This search looks for the strain along [100] under uniaxial stress that brings the density of Hf3Nb2Mo3N8 (Pm) to 10.89 g/cm³ within 0.01 g/cm³, using Quantum ESPRESSO 7.5 with PBEsol. You can choose from -1.5, 0, +1.5 and +3 %. Other settings cannot be run.

Our first setting is −1.5 %, which gives 10.97 g/cm³. Running 0 % next gives 10.89 g/cm³. This setting was chosen because the value was too high and stretching a crystal usually lowers its density. The result of 10.89 g/cm³ at 0 % is within tolerance, and the search ends here after two runs.